**A search among crystals of space group I-42d for a chosen minimum direct gap**

Which of 10 crystals of space group I-42d has a minimum direct gap of 3.3 eV, within 0.1 eV? The minimum direct gap is calculated for one candidate at a time, with LDA in VASP 6.6.1.

Earlier calculations give the mean nearest-neighbour distance of each candidate. The table lists them.

```
candidate,mean nearest-neighbour distance (Å)
HfSi2N4,1.777
GeS2,2.219
SiS2,2.132
ZnGeP2,2.321
TiZnN2,1.933
CdGeP2,2.378
BeSnAs2,2.332
ZrSi2N4,1.781
Si2PbN4,1.795
ZnSnP2,2.381
```

A rule from earlier results applies to crystals of space group I-42d. Those with a larger mean nearest-neighbour distance mostly have a smaller minimum direct gap. So the mean nearest-neighbour distance guides the choice. The first candidate is BeSnAs2. Its minimum direct gap comes out at 0.8 eV. This falls short. A smaller mean nearest-neighbour distance should help, so HfSi2N4 is tried. Its mean nearest-neighbour distance is 1.777 Å, its result 3.5 eV. A straight line through the last two results puts the target at a mean nearest-neighbour distance of about 1.818 Å. Of those left, Si2PbN4 comes nearest, at 1.795 Å. It gives 1.2 eV. That is too low. So a crystal with a smaller mean nearest-neighbour distance comes next: ZrSi2N4, whose mean nearest-neighbour distance is 1.781 Å. It gives 3.3 eV. That is close enough to 3.3 eV. The search ends after four runs.